Problem: at which biaxial strain in the (001) plane does the volume per atom of CuSn4 (Ccce) reach 25.0 Å³, within 0.1 Å³? Calculations with PBE in VASP answer this. The set of settings for which results can be obtained is limited to -2, -1, 0, +1 and +2 %.

The first run, at 0 %, gives 24.6 Å³. The last result is too low, and stretching a crystal usually gives it more volume. Accordingly, +1 % is tried next. It yields 24.9 Å³. The deviation from the target 25.0 Å³ is within the tolerance. The search ends here.